The question is which strain along [0001] under uniaxial stress brings the uniaxial stress of CdTe (wurtzite) to -0.422 GPa, within 0.050 GPa. Calculations with PBEsol in VASP 6.6.1 answer it. Runs are available only at -1, -0.5, +0.5 and +1 %.

Run 1 at +1 % yields 0.562 GPa. The value is too high. Since more stretching needs more tensile stress, the next setting is -0.5 %, which gives -0.268 GPa. From a straight line through the two latest results, the target is expected near -0.78 %. At -1 %, the nearest setting available, the result is -0.540 GPa. Result: no suitable setting. The target, -0.422 GPa, is bracketed by -1 % and -0.5 %, which are adjacent among the available settings. Neither is within tolerance. The nearest value, -0.540 GPa, comes from -1 %. Interpolating linearly gives about -0.78 %.